Finding a crystal with a set formation energy among crystals that contain magnesium

Among 10 crystals that contain magnesium, one with a formation energy of -2.70 eV/atom is sought. The tolerance is 0.08 eV/atom. Calculations use PBEsol in VASP and cover one candidate per run.

Known values of the volume per atom from earlier calculations are listed for all candidates.

```
candidate    structure  volume per atom (Å³)
MgNb2O6        P-42_1m                 11.48
Mg3Hg3Te5Se       P3m1                 32.83
NaMgHI2           P2/m                 25.61
Mg3Sn2O5        I4/mmm                 13.85
MgZn2O3             Cm                 11.86
Sr2MgOsO6        Fm-3m                 12.16
MgCdTe2             Cm                 33.83
MgTi4NiO8        F-43m                 10.54
Mg2PI             R-3m                 23.14
Mg3Zn4O7           R3m                 11.87
```

Earlier results cover crystals that contain magnesium. Within this group, the formation energy is mostly higher when the volume per atom is larger. This trend guides the next choice.

1. Run 1: Sr2MgOsO6. Result: -2.32 eV/atom.
2. Since the value is too high, MgTi4NiO8 follows. Its volume per atom of 10.54 Å³ is smaller. The calculation gives -2.71 eV/atom.

This crystal is the one sought. The search ends after two runs.